Our goal is a formation energy of -1.40 eV/atom, within 0.06 eV/atom, and the candidates are 15 crystals of four elements. Each is calculated separately with PBE using VASP.

Earlier calculations give the mean nearest-neighbour distance of each candidate, and these values are listed in the table below.

| candidate | mean nearest-neighbour distance (Å) |
|---|---|
| ZnGeSbP (Pmm2) | 2.467 |
| Mg3CdTe3S (Pmm2) | 2.663 |
| TaNb2CO2 (Cm) | 2.234 |
| Cs2GePbI6 (P4/m) | 3.249 |
| Al2Ga3InN6 (P3m1) | 1.953 |
| Al2In3BP6 (Cm) | 2.298 |
| K2VCS (P-6m2) | 2.581 |
| LiMnC2O6 (R32) | 1.469 |
| Sc6Al3InN10 (Amm2) | 2.134 |
| LaYCr2O6 (R3) | 2.048 |
| NbWCN (P3m1) | 2.194 |
| Mn2Ni6Pd3Pt (Pmm2) | 2.580 |
| Ti4AlMo2Sn (R-3m) | 2.733 |
| ZnInNiSb (P3m1) | 2.601 |
| Ga2Cd3SnO8 (Cm) | 2.052 |

Among crystals of four elements, a larger mean nearest-neighbour distance has mostly gone together with a higher formation energy in earlier results, and the search uses this to decide which candidate to try. The search begins with LaYCr2O6, which yields -2.78 eV/atom. That result is too low, so a crystal with a larger mean nearest-neighbour distance comes next: Ti4AlMo2Sn, whose mean nearest-neighbour distance is 2.733 Å. It gives -0.29 eV/atom. The linear estimate based on the two most recent results is a mean nearest-neighbour distance of about 2.428 Å. ZnGeSbP comes closest among the remaining crystals, at 2.467 Å, and gives -0.04 eV/atom. Contrary to the rule of thumb, ZnGeSbP takes us further from the target. The mean nearest-neighbour distance evidently does not decide everything, and we carry on. Being above the target, the result points toward a smaller mean nearest-neighbour distance, so we calculate Ga2Cd3SnO8 (2.052 Å) and find -1.42 eV/atom. With that, the search is over, since this crystal matches the target within the tolerance after four runs.